Finding a target volume per atom among crystals with the zinc-blende structure

I tried to identify which of 12 crystals with the zinc-blende structure has a volume per atom matching 24.88 Å³ within 0.60 Å³. For this I ran LDA calculations in Quantum ESPRESSO, one candidate at a time. The candidates and their known mean atomic mass are given in the following table.

```
candidate  mean atomic mass (u)
InN                       64.41
MgSe                      51.64
GaN                       41.87
SiC                       20.05
NiS                       45.38
ZnTe                      96.49
ZnO                       40.69
TaC                       96.48
InSb                     118.29
CuI                       95.22
MoC                       53.98
TiSi                      37.98
```

I chose the next candidate based on earlier results for crystals with the zinc-blende structure, where a higher mean atomic mass usually comes with a larger volume per atom.

For ZnTe, the first candidate, I got a volume per atom of 26.97 Å³.

This was too high, so I chose a crystal with a lower mean atomic mass next: CuI, whose mean atomic mass is 95.22 u. It gave 25.10 Å³.

This crystal is the one I was looking for, so the search ended there.